A target work function among films that contain lithium

The aim is to find, among 9 films that contain lithium, one with a work function of 4.55 eV (tolerance 0.06 eV). Each candidate is calculated in turn with PBE in VASP. Below are the mean nearest-neighbour distances of the candidates, as found in earlier calculations.

<table>
<tr><th>candidate</th><th>crystal structure</th><th>film</th><th>mean nearest-neighbour distance (Å)</th></tr>
<tr><td>LiPt(11-20)</td><td>WC type</td><td>5.5 Å</td><td>2.6245</td></tr>
<tr><td>Li2InAuO2(110)</td><td>–</td><td>9 Å, Au at the surface</td><td>2.0810</td></tr>
<tr><td>LiNiO2(001)</td><td>I4_1/amd</td><td>6.3 Å</td><td>1.9405</td></tr>
<tr><td>LiAl3(100)</td><td>I4/mmm</td><td>12.1 Å</td><td>2.8049</td></tr>
<tr><td>Li2PtSb(110)</td><td>F-43m</td><td>6.7 Å</td><td>2.6274</td></tr>
<tr><td>LiGaAg2(110)</td><td>Heusler</td><td>9.0 Å</td><td>2.7212</td></tr>
<tr><td>LiPt2Sn(10-10)</td><td>P6_3/mmc</td><td>11.7 Å</td><td>2.6740</td></tr>
<tr><td>Li3Mg2(001)</td><td>C2/m</td><td>8.9 Å</td><td>2.8698</td></tr>
<tr><td>Li2Ag5(001)</td><td>C2/m</td><td>8.6 Å</td><td>2.7689</td></tr>
</table>

Following earlier results for films that contain lithium, in which a larger mean nearest-neighbour distance mostly came with a smaller work function, the choice is made accordingly.

The first candidate is Li2PtSb(110), with a work function of 4.04 eV. Below the target, hence LiPt(11-20) next, whose mean nearest-neighbour distance of 2.6245 Å is smaller. Result: 4.04 eV. Too low. Next is Li2InAuO2(110), with the smaller mean nearest-neighbour distance of 2.0810 Å, giving 4.55 eV. That is within tolerance. This crystal is the one looked for, and the search ends.